## Searching crystals of space group R3 for a given Debye temperature

Here the question is which of 17 crystals of space group R3 has a Debye temperature of 193 K, within 20 K. To answer it, I calculate the Debye temperature with MACE-MPA-0 in MACE, one crystal at a time. For every candidate I already know the mean atomic mass, as the following table shows.

| candidate | mean atomic mass (u) |
|---|---|
| BaCo2AsPO8 | 37.6 |
| Sc2AlInS6 | 42.4 |
| Co3RhSi4 | 49.0 |
| Ti2AlGaO6 | 28.8 |
| V3FeSi4 | 40.1 |
| LuAl2InO6 | 44.0 |
| LaAl2GaO6 | 35.9 |
| Hf2ZnCdO6 | 63.1 |
| Zn2SiSnO6 | 37.4 |
| FeCo3Si4 | 43.1 |
| Pd4Te7Se | 116.5 |
| LaRuBi2O6 | 75.4 |
| Ni4P3S5 | 40.7 |
| Hf2FeCuO6 | 57.2 |
| ScGa2BiO6 | 48.9 |
| TiAl3O6 | 22.5 |
| Y3AlO6 | 39.0 |

Earlier results on crystals of space group R3 link a higher mean atomic mass to a lower Debye temperature in most cases, and I rely on that when picking candidates.

1. First I calculate Zn2SiSnO6, which gives 612 K.
2. Too high, so the next candidate should have a higher mean atomic mass. I pick LaRuBi2O6, with 75.4 u, which gives 196 K.

So this is the crystal the search was after, and I stop here.